**Searching among crystals that contain carbon for a chosen elastic constant C12**

Suppose we need a crystal with an elastic constant C12 of 128.98 GPa, within 6.00 GPa, from a set of 10 crystals that contain carbon. Calculations with PET-OMAD-S in UPET 0.3.1 are done for one candidate after another.

We begin from the formation energy of each candidate, known from earlier calculations and shown in the table below.

```
candidate          formation energy (eV/atom)
VAlC2 (P3m1)                            0.151
Si4SnC5 (P3m1)                          0.041
Nb2Ge3C5 (R3m)                          0.393
HfV2SiC4 (P3m1)                        −0.012
Ti2MoCN2 (I4/mmm)                      −1.233
TiMoC (I-4m2)                          −0.441
TaNbWC3 (I4mm)                         −0.369
Si2C (P-3m1)                            1.021
Ge5C3 (P3m1)                            0.470
TiTa5C6 (P-3m1)                        −0.754
```

Earlier results help here. Among crystals that contain carbon, those whose formation energy is higher mostly have an elastic constant C12 that is lower, and this guides the choice.

For Ge5C3, the first candidate, the result is 76.91 GPa. This is too low, so we turn to a crystal with a lower formation energy: Si4SnC5, with 0.041 eV/atom. It gives 101.27 GPa. The last two results, taken along a straight line, point to a formation energy of about −0.447 eV/atom. Among those left, TiMoC with −0.441 eV/atom is nearest, and it gives 126.98 GPa. This crystal is the one we were looking for, found after three runs.